Here, 9 crystals that contain titanium are candidates. One of them should have a density of 3.6 g/cm³, within 0.1 g/cm³. The candidates are calculated one by one with BLYP, using Quantum ESPRESSO 7.5. The mean atomic mass is already known for each candidate. It is listed below.

| candidate | structure | mean atomic mass (u) |
|---|---|---|
| Ti2IrSi2 | P4/mbm | 69 |
| TiPtSi2 | P4/mmm | 75 |
| TiH2 | fluorite | 17 |
| TiGeO4 | Cmmm | 31 |
| TiC | rock salt | 30 |
| TiIrSi2 | P4/mmm | 74 |
| TiTa3C4 | Cmmm | 80 |
| TiMoN2 | Pmm2 | 43 |
| HfTiO4 | P-4m2 | 48 |

It has been found for crystals that contain titanium that, where the mean atomic mass is higher, the density is mostly higher as well. This guides the search.

1. The first candidate is TiPtSi2. Its density comes out as 8.2 g/cm³.
2. This is too high. So a crystal with a lower mean atomic mass is taken next: TiGeO4, with 31 u. It gives 4.8 g/cm³.
3. The result is too high. A lower mean atomic mass is therefore sought. TiH2 is chosen (17 u), and it gives 3.7 g/cm³.

The target is met by TiH2, with 3.7 g/cm³. In all, three runs were made.